Which share of Si replaced by Sn gives SiGe (zinc blende) the wanted density

To find the share of Si replaced by Sn that gives SiGe (zinc blende) a density of 5.2 g/cm³ within 0.1 g/cm³, I ran PET-MAD-S 1.6 calculations in UPET 0.3.1. The available settings for runs are 0, 25, 50, 75 and 100 %, and no others.

I started at 25 %, which gives 4.4 g/cm³. The value is too low. With only one run the direction is unknown, so I tried 0 %, which gives 3.9 g/cm³. A straight line through the last two runs reaches the target at about 65 %. The nearest available setting is 75 %, which gives 5.2 g/cm³. The result is within the tolerance. The search is finished after three runs.